Determination of the biaxial strain in the (001) plane at which Sr2PdO3 (Immm) attains a specified density

The density of Sr2PdO3 (Immm) is to be brought to 5.651 g/cm³, within 0.020 g/cm³, by adjusting the biaxial strain in the (001) plane. Each run is a PBE calculation in VASP. Runs can be performed only at 0, +1.2, +2.4 and +3.6 %.

The search begins at 0 %, which gives 5.875 g/cm³. The search has so far produced a value that is too high. Because stretching a crystal usually lowers its density, it proceeds to +2.4 %, where the result is 5.663 g/cm³. That result lies within the tolerance, and the search is complete.